The task is to find the strain along [100] under uniaxial stress at which the transverse strain of SnO2 (rutile) reaches −0.57 %, within 0.06 %. This is answered by calculations with SevenNet-l3i5 in SevenNet. Calculations can be carried out only at the following settings: -1.5, -0.75, +0.75 and +1.5 %.

The first run, at −0.75 %, gives 0.27 %. The current value is too high. It is known that a crystal that is stretched in one direction usually shrinks across it, so the search continues with +0.75 %, which yields −0.27 %. Taking the last two runs and assuming a straight line, the target is expected near +1.58 %. The nearest possible setting is +1.5 %, and it gives −0.55 %. At +1.5 %, the value of −0.55 % meets the target of −0.57 %, and the search is complete after three runs.